**Tuning SrWO4 (I4_1/a) to a wanted lattice parameter c by varying the pressure**

At what pressure does SrWO4 (I4_1/a) reach a lattice parameter c of 11.6164 Å, to within 0.0300 Å? Calculations with PET-OMAD-S in UPET can settle this. You can't pick an arbitrary value here. Runs are possible only at 0, 2, 4, 6 and 8 GPa.

A first calculation at 6 GPa comes out at 11.4363 Å. The value so far is too low. Since pressure usually shortens the lattice parameters, the next setting to try is 2 GPa, and that gives 11.6856 Å. Drawing a straight line through the last two points puts the target near 3.1 GPa. The closest setting I can use is 4 GPa, and it gives 11.5539 Å. No setting hits the target. The neighbouring settings 2 GPa and 4 GPa give results on either side of 11.6164 Å, but neither is within the tolerance. The closer one is 4 GPa, with 11.5539 Å. A straight line between the two results reaches 11.6164 Å at about 3.1 GPa.